### Searching films that contain oxygen for one with the wanted ionisation energy

Here is how I searched 11 films that contain oxygen for an ionisation energy of 5.5 eV, to within 0.2 eV. Each candidate was calculated separately with HSE06 in VASP. I should mention that the geometries were relaxed beforehand with PBE.

For each candidate, the band gap is known from calculations done before:

| candidate | crystal structure | film | band gap (eV) |
|---|---|---|---|
| NaLuO2(001) | I4_1/amd | 5.0 Å | 4.09 |
| InCuO2(11-20) | R-3m | 10.1 Å | 1.40 |
| ZnWO4(001) | P2/c | 10.0 Å | 4.70 |
| Mg2ZnCdO4(010) | Cm | 6.7 Å | 3.21 |
| MgTi2O5(001) | Cmcm | 10.1 Å | 3.87 |
| Na2HgO2(110) | – | 7 Å, Hg at the surface | 3.39 |
| LaInCu2O4(010) | C2/m | 9.1 Å | 2.47 |
| SrCeO3(11-20) | P3m1 | 9.6 Å | 3.57 |
| ScAlO3(001) | Pnma | 9.9 Å | 5.14 |
| Al2O3(0001) | R-3c | 8.7 Å | 6.26 |
| AlPO4(001) | P2_1 | 4.5 Å | 7.31 |

Earlier results for films that contain oxygen show that those with a larger band gap mostly have a higher ionisation energy, so I used that to guide my choice.

The first candidate was Na2HgO2(110). Its ionisation energy is 5.8 eV. That was too high. I tried Mg2ZnCdO4(010) next, with a band gap of 3.21 eV, which is smaller, and found 6.8 eV. Mg2ZnCdO4(010) went the wrong way, contrary to what I expected from its band gap. So band gap is only part of the picture, and I continued. Since the result is above the target, the next candidate was InCuO2(11-20), with a smaller band gap of 1.40 eV. This gave 5.5 eV. So this one fits, and I did not need to look further.